The question is which of 10 bismuth-doped crystals has a change in volume per atom of 2.000 %, within 0.100 %. The change in volume per atom is calculated with PBEsol in VASP 6.6.1, for one candidate at a time. Below, the distance to the site's neighbours of each candidate is given. All values stem from earlier calculations.

```
candidate,crystal structure,defect,mean distance to neighbours (Å)
Si4GeSn2C5,Pm,"Bi-doped, cell of 24 atoms",2.54
Mg4TeSe3,P-43m,"Bi-doped, cell of 32 atoms",2.85
TlPbI3,Cmcm,"Bi-doped, cell of 30 atoms",3.15
Cd2SeS,P3m1,"Bi-doped, cell of 36 atoms",2.80
Sr2HfTiO6,I4/m,"Bi-doped, cell of 40 atoms",2.16
Ba2ZrO4,I4/mmm,"Bi-doped, cell of 35 atoms",2.21
CdSnP2,I-42d,"Bi-doped, cell of 32 atoms",2.68
GeFe2O4,spinel,"Bi-doped, cell of 28 atoms",2.18
Se,P3_221,"Bi-doped, +1.6% biaxial strain in the (0001) plane, cell of 27 atoms",2.75
In2TeC,R3m,"Bi-doped, cell of 28 atoms",2.88
```

For bismuth-doped crystals, a larger distance to the site's neighbours mostly goes with a smaller change in volume per atom. The search uses this as a guide.

The search begins with Bi-doped Sr2HfTiO6, which gives 3.504 %.

The result is too high. The next candidate is Bi-doped Si4GeSn2C5, with a larger distance to the site's neighbours of 2.54 Å. It gives 1.876 %.

The value is too low. So the search moves to a smaller distance to the site's neighbours. The next candidate is Bi-doped Ba2ZrO4 (2.21 Å), which gives 1.935 %.

This is the crystal that was looked for. The search ends here.